The minimum direct gap of Al7GaP8 (Pm) depends on the strain along [010] under uniaxial stress. We look for the strain along [010] under uniaxial stress at which it equals 1.84 eV, within 0.02 eV. All runs use PBEsol in VASP. The calculations are limited to the settings -2, -1, 0, +1 and +2 %.

Start with a run at 0 %. This gives 1.73 eV. That is too low. A single point does not show the trend. A run at +1 % gives 1.59 eV. From the last two points, a straight line predicts the target at roughly −0.8 %. We choose −1 %, which is closest. The result is 1.79 eV. The value moved toward the target without reaching it. So we go further, to −2 %. The result is 1.85 eV. The result agrees with the target 1.84 eV within the tolerance. We stop after four runs.